Search among point defects in crystals that contain phosphorus for a given change in volume per atom

Target: a change in volume per atom of −1.47 %, within 0.20 %, among 13 point defects in crystals that contain phosphorus. Candidates are run one by one with LDA in SIESTA 5.4.2. The distance to the site's neighbours of each candidate, known from earlier calculations:

| candidate | crystal structure | defect | mean distance to neighbours (Å) |
|---|---|---|---|
| InP | zinc blende | Sc-doped, cell of 32 atoms | 2.517 |
| Al5GaAs2P4 | P3m1 | 20% Zn | 2.410 |
| Ga3In4AsP6 | Cm | 12.5% Pb | 2.675 |
| GaIn2BiP2 | P3m1 | 25% Se, −1% biaxial strain in the (0001) plane | 2.676 |
| Ga4As3P | P-43m | Si-doped, cell of 32 atoms | 2.370 |
| GaTlAsP | Pmm2 | 25% C, −0.75% biaxial strain in the (001) plane | 2.169 |
| Al2PN | R3m | 25% S | 2.306 |
| SiP2 | Pa-3 | C-doped, cell of 24 atoms | 2.000 |
| Al2In2Sb3P | P3m1 | 25% Cd | 2.756 |
| AlIn5P6 | Pm | Cd-doped, cell of 24 atoms | 2.501 |
| Ca2Sc2P2C | P-6m2 | 25% Ge | 2.967 |
| CdSnP2 | I-42d | Ga-doped, cell of 40 atoms | 2.361 |
| GaInP2 | P-4m2 | 12.5% Si | 2.292 |

Earlier results show a pattern for point defects in crystals that contain phosphorus. Those with a larger distance to the site's neighbours mostly also have a larger change in volume per atom, which guides the next pick.

The first candidate is GaIn2BiP2 with 25% Se. Its change in volume per atom comes out at 3.34 %.

The result exceeds the target, so the search moves to a smaller distance to the site's neighbours: C-doped SiP2 (2.000 Å) yields −3.21 %.

A straight line through the last two results puts the target at a distance to the site's neighbours of about 2.180 Å. Of those left, GaTlAsP with 25% C comes nearest (2.169 Å) and gives −3.56 %.

This runs against the rule of thumb: GaTlAsP with 25% C lands further from the target. Distance to the site's neighbours is not the only factor. To bring the value up, Al5GaAs2P4 with 20% Zn follows, whose distance to the site's neighbours of 2.410 Å is larger. Result: −0.92 %.

On a straight line through the last two points, the target lies near a distance to the site's neighbours of 2.360 Å. Ga-doped CdSnP2 (2.361 Å) is nearest and yields −1.33 %.

That matches the target of −1.47 %, so this is the crystal sought. The search ends after five runs.